CaInSb (R3m): adjusting share of Sb replaced by As to reach a prescribed lattice parameter a

This search seeks the share of Sb replaced by As for which CaInSb (R3m) has a lattice parameter a of 4.4011 Å, with a tolerance of 0.0200 Å. Each run is a PBEsol calculation performed in the unnamed code. Within this study, a crystal can be evaluated at 0, 25, 50, 75 and 100 % only.

A first calculation is made at 100 % and returns 4.1111 Å.

The first run lay at the limit of the available settings, and its value is too low. Of the settings left, 50 % is taken next. The result is 4.2542 Å.

The last step brought the value closer but fell short, so the setting is advanced to 0 %. The result is 4.4138 Å.

This agrees with the target of 4.4011 Å within the tolerance, and the search ends after three runs.

An interpolation between runs places the exact value of 4.4011 Å at approximately 4.0 %.

All runs of this study are tabulated below in the order of their execution.

| share replaced (%) | a (Å) |
|---|---|
| 100 | 4.1111 |
| 50 | 4.2542 |
| 0 | 4.4138 |